# Finding the pressure at which ScNi (CsCl type) has the wanted Fermi velocity

For ScNi (CsCl type), the task is to tune the pressure until the Fermi velocity is 6.242 ×10⁵ m/s, within 0.010 ×10⁵ m/s. Each setting is calculated with LDA (VWN) in FLEUR MaX-R8.1. We did not relax the structures with the same method. They had been relaxed with PBEsol before these calculations. We can run the calculation at 0, 4, 8 and 12 GPa, but not at settings between these values.

At 0 GPa, the starting point, the result is 6.142 ×10⁵ m/s. The first run already used the setting at the end of the range, and its value came out too low. Only settings on one side remain, so the next run used 4 GPa, which gave 6.240 ×10⁵ m/s. That result falls inside the tolerance, and the search ends after two runs.